Search over the biaxial strain in the (001) plane for ZrNbPb2O6 (P4/mmm), target mean nearest-neighbour distance 2.233 Å, tolerance 0.001 Å. Method PBE, program unnamed. The calculations can be done at -1, 0, +1 and +2 % and at no other settings.

The first calculation, at 0 %, yields 2.223 Å.

Value too low at this point. Because stretching a crystal usually moves its atoms apart, the correction points toward +2 %. Run at +2 %: 2.234 Å.

The target was 2.233 Å, and this result is within tolerance. Done.

The interpolated setting for exactly 2.233 Å is about +1.82 %.